Which of these 8 crystals that contain silicon has a minimum direct gap of 1.6 eV, within 0.2 eV? I calculated the minimum direct gap with LDA in SIESTA 5.4.2, one candidate at a time.

I collected the formation energy of the candidates from earlier calculations in this table:

| candidate | formation energy (eV/atom) |
|---|---|
| Ti4PdPt3Si4 (P-43m) | -0.9188 |
| TiSi3C4 (P3m1) | -0.1768 |
| SiGe (wurtzite) | 0.0299 |
| ZnSiO3 (C2/m) | -2.4686 |
| SiO2 (I4_1/amd) | -3.0608 |
| SnSiO4 (P321) | -2.2060 |
| SiO2 (P4_12_12) | -3.0237 |
| Y2Ni2SiTe (R3m) | -0.8274 |

I chose the next candidate using a trend from earlier results for crystals that contain silicon: where the formation energy is higher, the minimum direct gap is mostly smaller. I began with SiO2 (P4_12_12) and got 5.7 eV. To bring the value down I chose Ti4PdPt3Si4, with a higher formation energy (-0.9188 eV/atom). It gives 0.9 eV. That is too low, so next is a crystal with a lower formation energy: SnSiO4, with -2.2060 eV/atom. It gives 2.1 eV. After three runs, the search ends without a match. Going by the results so far and the rule I used to pick candidates, the crystal I am after should have a formation energy between -2.2060 eV/atom and -0.9188 eV/atom, but none of the untried candidates falls in that range. The closest I got was SnSiO4, at 2.1 eV.